Searching crystals that contain lanthanum for a wanted volume per atom

The search runs over 16 crystals that contain lanthanum. The target volume per atom is 29.64 Å³, within 0.60 Å³. One candidate at a time gets a PBE calculation in VASP. Each candidate comes with a known mean atomic mass. The table shows these values.

```
candidate     structure  mean atomic mass (u)
LaFe4C4        P4_2/nmc                  45.6
La2CuO4            Cmce                  57.9
LaTi2AgO6        P4/mmm                  43.9
La3Ni13C2        P6/mmm                  66.9
LaGaFe3Ni2     P6_3/mmc                  70.5
La2Dy17Cr4        I-42m                 141.2
La5Al3Ni2          Cmcm                  89.3
La2V3SiGe4         Ibam                  74.9
LaAl2BiO6      P4_2/mcm                  49.8
La2Ni3Cu9As7        P-6                  73.8
LaPt2B2C         I4/mmm                  93.8
LaRu2Ge2         I4/mmm                  97.3
NaLaRu2O6        P4/mmm                  46.0
La2AlRuO6           R-3                  50.2
LaV2AgO6         P4/mmm                  44.5
LaNbAl2O7          Cmcm                  36.2
```

Earlier results give us a hint for crystals that contain lanthanum. Those with a higher mean atomic mass mostly have a larger volume per atom as well. We let this guide the choice. The search begins with LaRu2Ge2. Its volume per atom is 19.06 Å³. We fell short. So we pick La2Dy17Cr4, which has a higher mean atomic mass of 141.2 u. The result is 29.63 Å³. This is close enough to 29.64 Å³. So this crystal is the one we wanted.